### The lattice parameter a of Sn4Se3S5 (Cm) as a function of pressure: locating the target

This part of the work searches over pressure for Sn4Se3S5 (Cm) until its lattice parameter a matches 24.036 Å to within 0.070 Å, using PBE+D3(BJ) calculations in the unnamed plane-wave code. Only 0, 1, 2 and 4 GPa are open to us as settings for the runs.

At 2 GPa, the starting point, the result is 23.637 Å. Our current value is too low, and pressure usually shortens the lattice parameters. That tells us which side to search, so the next setting was 0 GPa, giving 24.555 Å.

From the last two points, a straight line hits the target at roughly 1.1 GPa. The closest setting on offer is 1 GPa, with a result of 24.017 Å. We are now within the tolerance of the target, so no further runs are needed. In total the search took three runs.